# Search among crystals of space group R-3m for a given band gap

Goal: among 8 crystals of space group R-3m, find one with a band gap of 0.837 eV within 0.080 eV. The band gap is computed with PW91 in GPAW for one candidate after another.

Known values of the mean atomic mass for all candidates:

```
candidate  mean atomic mass (u)
Sn2TeS                    99.27
Mg6As3P                   40.16
LiGaO2                    27.17
ZrVC2                     41.55
Mg6AsP3                   31.37
Cd                       112.41
BaMgS2                    56.44
ZrTaSi2                   82.09
```

Earlier results for crystals of space group R-3m show that those with a higher mean atomic mass mostly have a smaller band gap. This relation guides the choice among the candidates. I began with Mg6As3P. Its band gap comes out as 0.565 eV. The value lies below the target, which points to a lower mean atomic mass. The next candidate is Mg6AsP3, with 31.37 u, and it yields 0.589 eV. Since the result is below the target, I picked a crystal with a lower mean atomic mass: LiGaO2, at 27.17 u. It gives 3.650 eV. I stopped the search at this point. According to the results so far and the rule that guided the selection, a suitable crystal would need a mean atomic mass between 27.17 u and 31.37 u. No remaining candidate on my list meets that condition. The nearest I reached was 0.589 eV, for Mg6AsP3, over three runs in total.